We looked for the share of N replaced by C at which the density of ZrN (rock salt) comes to 7.17 g/cm³, allowing a tolerance of 0.03 g/cm³. Each run used PBE in SIESTA 5.4.2. Bear in mind that we can only look at 0, 25, 50, 75 and 100 %, since those are the settings for which runs can be done here.

At 100 %, the starting point, the result is 6.55 g/cm³.

The first run sat at one end of the available settings and its value came out too low. That leaves only the settings on one side, so the next run uses 75 %, which gives 6.69 g/cm³.

The direction was right, but the step fell short. The next run, at 25 %, gives 7.00 g/cm³.

That moved toward the target without reaching it. Going further, to 0 %, gives 7.16 g/cm³.

The search is finished: the result lies within the tolerance, reached in four runs.

The runs described in this entry are summarised below, in the order in which they were run.

```
share replaced (%)  density (g/cm³)
100                            6.55
75                             6.69
25                             7.00
0                              7.16
```